The aim is to find the volume per atom at which Zr (bcc) has a pressure of -7.0 GPa, to within 0.4 GPa. The runs use RPBE in the unnamed plane-wave code. Only the settings 20.702, 21.643, 22.584, 24.466, 25.407 and 26.348 Å³ are available, so the search is limited to these values.

At 22.584 Å³, the first result is 3.5 GPa.

Because a smaller volume means a higher pressure and the current value is too high, the next setting to try is 25.407 Å³. This yields -5.7 GPa.

This moved in the right direction, though not far enough. The next run is further on, at 26.348 Å³, and gives -7.8 GPa.

We end the search without a match. The neighbouring settings 25.407 Å³ and 26.348 Å³ bracket the target of -7.0 GPa, yet both miss the tolerance. 26.348 Å³ comes closest, giving -7.8 GPa, and a linear estimate puts the target at about 25.99 Å³.